At which strain along a shortest lattice vector under uniaxial stress does the ionisation energy of B2PN (single layer) reach 5.060 eV, within 0.030 eV? We answer this with calculations using PBE in GPAW 26.7.0. Only a fixed set of settings is available. These are -1.6, -0.8, 0, +0.8 and +1.6 %.

We start at 0 %. The result is 4.907 eV. This value is too low. One run does not show which way to go. So we make a second run at -1.6 %. It gives 4.600 eV. By a straight line through the last two points, the target lies at about +0.80 %. We run at +0.8 %, the nearest setting. This gives 5.049 eV. This value is close enough to the target. No further runs are needed.